Target: density of 8.54 g/cm³, within 0.20 g/cm³, among 11 crystals of space group Pmmn. Method PBEsol, program GPAW, one candidate per run.

The candidates are listed with their known mean atomic masses:

<table>
<tr><th>candidate</th><th>mean atomic mass (u)</th></tr>
<tr><td>HfTiN2</td><td>63.59</td></tr>
<tr><td>TiNiSi2</td><td>40.68</td></tr>
<tr><td>Ni3Sn</td><td>73.70</td></tr>
<tr><td>MgCu2O3</td><td>33.23</td></tr>
<tr><td>PdSi</td><td>67.25</td></tr>
<tr><td>AgAu</td><td>152.42</td></tr>
<tr><td>ZrHfO4</td><td>55.62</td></tr>
<tr><td>ScTaZnAs</td><td>91.55</td></tr>
<tr><td>WMoSi4</td><td>65.36</td></tr>
<tr><td>HfNbSi2</td><td>81.89</td></tr>
<tr><td>ZrHfC2</td><td>73.43</td></tr>
</table>

Among crystals of space group Pmmn, earlier results indicate that a higher mean atomic mass mostly goes with a higher density. The choice of candidates was guided by this.

The search begins with AgAu, which gives 14.94 g/cm³. Too high. Next is Ni3Sn, whose mean atomic mass is lower (73.70 u). Result: 9.86 g/cm³. By the linear estimate, the mean atomic mass should be about 53.25 u. Nearest among the remaining crystals: ZrHfO4, 55.62 u, giving 8.42 g/cm³. Result accepted: ZrHfO4, with 8.42 g/cm³ against a target of 8.54 g/cm³, after three runs in all.